**Biaxial strain in the (0001) plane and the volume per atom of ZnSiSbAs (R3m)**

This section determines the biaxial strain in the (0001) plane at which the volume per atom of ZnSiSbAs (R3m) reaches 25.57 Å³, within 0.04 Å³, using PBE calculations in VASP. Calculations are available only at the settings -1, -0.5, 0, +0.5 and +1 %.

At 0 %, the initial run gives 25.74 Å³. Physical reasoning fixes the next step. The present value is too high, and stretching a crystal usually gives it more volume, so the search continues with -1 %, giving 25.39 Å³. By a linear estimate through the last two points, the target lies at about -0.49 %. The next run therefore uses -0.5 % and gives 25.56 Å³. With the result inside the tolerance, the search is complete after three runs.